Using PBE+D3(BJ) in VASP 6.6.1, candidates among 12 films with (11-20) faces are calculated one by one until one has an ionisation energy within 0.060 eV of 5.175 eV. The crystal structures were relaxed beforehand with another method, PBEsol.

Given data: the band gap of every candidate, taken from earlier calculations.

<table>
<tr><th>candidate</th><th>crystal structure</th><th>film</th><th>band gap (eV)</th></tr>
<tr><td>ZnCd2Te3(11-20)</td><td>P3m1</td><td>9.0 Å</td><td>1.6</td></tr>
<tr><td>SnGeSiC(11-20)</td><td>P3m1</td><td>3.7 Å</td><td>0.7</td></tr>
<tr><td>GaInAs2(11-20)</td><td>R3m</td><td>8.3 Å</td><td>1.0</td></tr>
<tr><td>MgZn3S4(11-20)</td><td>P3m1</td><td>9.6 Å</td><td>2.8</td></tr>
<tr><td>Hg2AsI(11-20)</td><td>R3m</td><td>9.0 Å</td><td>1.4</td></tr>
<tr><td>MgSnN2(11-20)</td><td>R3m</td><td>6.8 Å</td><td>0.4</td></tr>
<tr><td>Cd2PCl(11-20)</td><td>P3m1</td><td>4.3 Å</td><td>2.0</td></tr>
<tr><td>Zn3SeS2(11-20)</td><td>P3m1</td><td>3.9 Å</td><td>2.7</td></tr>
<tr><td>AlGa2As3(11-20)</td><td>P3m1</td><td>6.0 Å</td><td>0.2</td></tr>
<tr><td>Al4PN3(11-20)</td><td>P3m1</td><td>8.2 Å</td><td>1.0</td></tr>
<tr><td>MgZn2CdS4(11-20)</td><td>P3m1</td><td>9.8 Å</td><td>2.5</td></tr>
<tr><td>Ga2InSb2As(11-20)</td><td>P3m1</td><td>8.6 Å</td><td>0.7</td></tr>
</table>

Earlier results for films with (11-20) faces show that those with a larger band gap mostly have a higher ionisation energy. This guides the choice of the next candidate.

The search begins with MgSnN2(11-20), which gives 5.050 eV.

Too low. Next is SnGeSiC(11-20), chosen for its larger band gap of 0.7 eV, and it gives 4.754 eV.

The rule of thumb fails for SnGeSiC(11-20), whose result moved away from the target. Since band gap does not settle it alone, the search goes on. Since the value is too low, the search moves to a larger band gap. The choice is Hg2AsI(11-20) (1.4 eV), which gives 5.193 eV.

Since this result meets the target within the tolerance, this crystal is the answer.